For SiGe5N8 (R-3m), the biaxial strain in the (0001) plane is sought at which the density equals 5.986 g/cm³ to within 0.020 g/cm³. The runs were made in UPET 0.3.1 with PET-OMat-S+D3(BJ). The choice of setting is confined to 0, +1, +2 and +3 %, as runs cannot be performed anywhere else.

A first run was made at 0 %, giving 6.154 g/cm³. With the value so far being too high, the search is moved towards +1 %, because stretching a crystal usually lowers its density. This run gives 6.046 g/cm³. Drawing a straight line through the last two results gives about +1.6 % for the target. At +2 %, the nearest setting available, 5.946 g/cm³ was found. Neither +1 % nor +2 % gives a result within the tolerance, although the target of 5.986 g/cm³ lies between their results and no setting exists between them. The setting +2 % comes closest, with 5.946 g/cm³. A linear estimate puts the target at about +1.6 %.